### Crystals of space group P-3m1 screened for a given effective electron mass

It is to be determined which of 12 crystals of space group P-3m1 reaches an effective electron mass of 0.47 mₑ, with a tolerance of 0.01 mₑ. The calculations are run one candidate at a time in FLEUR, with LDA. The calculations were done on structures that had previously been relaxed with PBE. From earlier calculations, the following values of band gap are available for the candidates:

```
candidate   band gap (eV)
AlIn2N3               0.9
Mg2GeO4               3.2
Li2ScAlO4             3.4
ScInN2                0.6
YIn2N3                0.7
AlGa2N3               1.3
MgPb2Te2Se            0.4
Mg2PbSe2S             1.0
RbLiCu2Te2            0.5
AlGaCu2O4             1.2
SnPb2Te2Se            0.3
ScAlAg2O4             1.5
```

Earlier results for crystals of space group P-3m1 show that those with a larger band gap mostly have a larger effective electron mass. This was used to guide the choice of candidates.

1. The first candidate is AlIn2N3, for which 0.13 mₑ is obtained.
2. The result is below the target. Li2ScAlO4, whose band gap is larger (3.4 eV), is calculated next, and 0.47 mₑ is obtained.

The target of 0.47 mₑ is met within the tolerance, so this crystal is the one that was looked for.